## Searching among crystals that contain gallium for a crystal with a set estimated Vickers hardness

Among 13 crystals that contain gallium, I look for one whose estimated Vickers hardness is 3.64 GPa within 0.10 GPa. Each candidate gets its own PET-OMAD-S calculation in UPET 0.3.1. From earlier calculations I already have the formation energy for every candidate:

| candidate | structure | formation energy (eV/atom) |
|---|---|---|
| Al2GaInSb3As | Pm | -0.1382 |
| AlGa2In2SbAs4 | Cm | -0.2360 |
| AlGaSbAs | Pc | -0.2269 |
| AlGa3P4 | P-4m2 | -0.4425 |
| Ga3In2As2P3 | R3m | -0.2626 |
| Al2Ga3In5Sb10 | Pm | -0.0856 |
| AlGa4As2P3 | Cm | -0.3917 |
| AlGa2InAs2N2 | Cm | -0.2476 |
| Al3Ga2B3N8 | Pm | -0.9834 |
| GaIn3Sb4 | R3m | -0.0730 |
| AlGaInSb3 | Imm2 | -0.0955 |
| Ga3As2P | I-4m2 | -0.3365 |
| GaAlSb2 | Ima2 | -0.1186 |

In earlier results for crystals that contain gallium, the estimated Vickers hardness mostly went down when the formation energy went up. This guides the search.

The first candidate is Ga3In2As2P3, with an estimated Vickers hardness of 5.07 GPa. That is too high, so I take a crystal with a higher formation energy next: AlGaSbAs, whose formation energy is -0.2269 eV/atom. It gives 4.71 GPa. Above the target. A crystal with a higher formation energy comes next, GaAlSb2 with -0.1186 eV/atom, giving 4.18 GPa. The result is above the target. Next is Al2Ga3In5Sb10, with a higher formation energy of -0.0856 eV/atom, which gives 3.45 GPa. Since this falls short, the next candidate should have a lower formation energy. I choose AlGaInSb3, at -0.0955 eV/atom, and get 3.58 GPa. This crystal meets the target, and I end the search.